One of 15 crystals of space group I-42d is to be found whose minimum direct gap is 1.68 eV, to within 0.10 eV. r2SCAN+D3(BJ)-ATM calculations in the unnamed plane-wave code treat one candidate at a time.

Known volumes per atom of the candidates, from earlier calculations:

```
candidate  volume per atom (Å³)
MgGeP2                   21.811
GaAgSe2                  24.554
CuBSe2                   16.712
MgGeSb2                  31.004
SiS2                     21.748
InCuTe2                  29.896
GeO2                     15.705
CdGeAs2                  24.944
MgCdSe2                  27.157
AlCuSe2                  21.351
MgSiAs2                  23.103
GaCuTe2                  26.950
GaCuSe2                  21.549
MgGeN2                   11.644
LiGaSe2                  22.945
```

Since earlier results for crystals of space group I-42d mostly pair a larger volume per atom with a smaller minimum direct gap, the search is guided by the volume per atom.

1. For AlCuSe2, the first candidate, the minimum direct gap is 1.57 eV.
2. The value falls short of the target, so the choice moves to a smaller volume per atom. CuBSe2 (16.712 Å³) gives 1.69 eV.

This matches the target of 1.68 eV, so this crystal is the one sought. The search ends after two runs.